# Candidates for a given bulk modulus from crystals of space group R3m that contain phosphorus

This search covers 12 crystals of space group R3m that contain phosphorus. The target is a bulk modulus of 43.78 GPa, within 3.00 GPa. PET-OMat-S calculations in UPET are run for one candidate at a time.

Earlier calculations give the volume per atom for every candidate. The following table lists them.

```
candidate,volume per atom (Å³)
AlIn6As2P5,26.45
Zr2Co2SbP,17.14
Ga4SbAs2P,24.56
CdSnAsP,28.13
B5SbAs3P,14.40
AlGa4P4N,18.73
AlGa2In2P5,23.04
In4SbAs2P,30.50
Ga5SbAs3P,24.40
AlInP2,23.50
Al4SbAs2P,24.37
Al5As3P2,22.44
```

For crystals of space group R3m that contain phosphorus, earlier results link the volume per atom and the bulk modulus. Where the volume per atom is larger, the bulk modulus is mostly lower. This guides the selection. We start with Zr2Co2SbP. The calculation gives 145.05 GPa. The value is above the target. The next candidate needs a larger volume per atom. In4SbAs2P has 30.50 Å³ and gives 45.32 GPa. This crystal meets the requirement. The search ends after two runs.